Search over 10 crystals of two elements for a density of 6.63 g/cm³, within 0.20 g/cm³. One r2SCAN calculation per candidate, run in VASP.

Already available for all candidates is the mean atomic mass:

```json
[
  {"candidate": "Ta3N5 (Imm2)", "mean atomic mass (u)": 77},
  {"candidate": "VSe (Cmcm)", "mean atomic mass (u)": 65},
  {"candidate": "SiPb3 (P3m1)", "mean atomic mass (u)": 162},
  {"candidate": "CoNi3 (Cu3Au type)", "mean atomic mass (u)": 59},
  {"candidate": "CuS (P6_3mc)", "mean atomic mass (u)": 48},
  {"candidate": "Ta3Si5 (P4/mmm)", "mean atomic mass (u)": 85},
  {"candidate": "TiCu (P4/nmm)", "mean atomic mass (u)": 56},
  {"candidate": "MnNi (CsCl type)", "mean atomic mass (u)": 57},
  {"candidate": "V3Au (Pm-3n)", "mean atomic mass (u)": 87},
  {"candidate": "W5Mo (Cmmm)", "mean atomic mass (u)": 169}
]
```

Earlier results for crystals of two elements show that those with a higher mean atomic mass mostly have a higher density. This guides the choice of the next candidate.

The first candidate is SiPb3. Its density comes out as 7.54 g/cm³.

Too high, so a crystal with a lower mean atomic mass is next: V3Au (mean atomic mass 87 u). It gives 10.22 g/cm³.

The result for V3Au moved away from the target, against the rule of thumb. Mean atomic mass is not all that counts. The search continues. To bring the value down, TiCu is chosen for its lower mean atomic mass (56 u). Result: 6.54 g/cm³.

That is within the tolerance around the target of 6.63 g/cm³, so this crystal is the answer. The search took three runs.